### Finding the biaxial strain in the (001) plane that gives Sr6ZnRu2O12 (C2/m) the wanted mean nearest-neighbour distance

This page tracks a search: what biaxial strain in the (001) plane brings the mean nearest-neighbour distance of Sr6ZnRu2O12 (C2/m) to 2.1055 Å, to within 0.0006 Å? The calculations use PET-OMat-S in UPET. We can run the calculations only at 0, +0.75, +1.5 and +2.25 %.

We start at 0 % and get 2.1131 Å.

We begin at the edge of the range and get a value that is too high. This leaves one direction open, so we continue with +1.5 % and obtain 2.1055 Å.

That is within the tolerance, so no further runs are needed.